Looking for the biaxial strain in the (0001) plane that gives NaScO2 (R-3m) the wanted static permittivity

We want the static permittivity of NaScO2 (R-3m) at 24.1, within 0.4, and need the biaxial strain in the (0001) plane that gets us there. Method: PBEsol, program: Quantum ESPRESSO. The available settings are limited to 0, +1.5, +3 and +4.5 %, and the answer must be sought among these.

First run at 0 %: 15.8. Since the first run already used an extreme setting and its value was too low, the search can only move one way. +3 % is next and gives 20.2. A straight line through the last two runs hits the target at about +5.7 %. The nearest available setting is +4.5 %, which gives 24.3. That is within the tolerance, so the search stops here after three runs.